# Finding the biaxial strain in its plane that gives GeSeS (single layer) a chosen mean nearest-neighbour distance

Let's find the biaxial strain in its plane at which the mean nearest-neighbour distance of GeSeS (single layer) hits 2.4737 Å, within 0.0020 Å. We use GPAW with r2SCAN for each run. The list of possible settings is short: -1.6, -0.8, 0, +0.8 and +1.6 %. Nothing outside that list can be run.

First we try 0 %. The result is 2.4692 Å. Here the physics tells us where to go: stretching a crystal usually moves its atoms apart. Our value is too low, so we step to +0.8 % and get 2.4787 Å. There is no setting left to try. Between 0 % and +0.8 %, which are neighbours, the result passes 2.4737 Å, but both runs fall outside the tolerance. We report 0 % as the closest, with 2.4692 Å, and note that a straight line between the two results gives about +0.38 %.